You want to know which of 12 nitrogen interstitials in crystals that contain silicon comes to a defect formation energy of 1.7 eV, give or take 0.2 eV. I work through them one at a time with PBE in VASP 6.6.1. The table below lists the maximum shift of a host atom of each candidate from earlier calculations.

| candidate | crystal structure | defect | max. shift of a host atom (Å) |
|---|---|---|---|
| FeSi2 | P4/mmm | N interstitial, cell of 25 atoms | 0.31 |
| SrAl2Si2 | P-3m1 | N interstitial, cell of 46 atoms | 0.29 |
| Ta2Si | I4/mcm | N interstitial, cell of 25 atoms | 0.08 |
| ZrPtSi | Pnma | N interstitial, cell of 25 atoms | 0.26 |
| NbWMoSi6 | Imm2 | N interstitial, cell of 28 atoms | 0.24 |
| W2MoSi4Ge2 | Cm | N interstitial, cell of 28 atoms | 0.19 |
| Si3N4 | P31c | N interstitial, cell of 29 atoms | 0.44 |
| ZnSiN2 | R3m | N interstitial, cell of 29 atoms | 0.76 |
| Ti3WSi4 | Pmm2 | N interstitial, −0.5% biaxial strain in the (001) plane, cell of 33 atoms | 0.22 |
| Si3Ge3N8 | Imm2 | N interstitial, cell of 29 atoms | 0.48 |
| Si2GeN4 | Imma | N interstitial, cell of 29 atoms | 0.50 |
| CoSi2 | fluorite | N interstitial, cell of 25 atoms | 0.32 |

The choice follows a trend from earlier results for nitrogen interstitials in crystals that contain silicon: a larger maximum shift of a host atom mostly comes with a higher defect formation energy.

First comes the N interstitial in ZrPtSi. Its defect formation energy is 0.5 eV.

The result falls short, so a crystal with a larger maximum shift of a host atom comes next. For the N interstitial in CoSi2 (0.32 Å) I get 1.6 eV.

That is within the tolerance, so this is the crystal the search was for.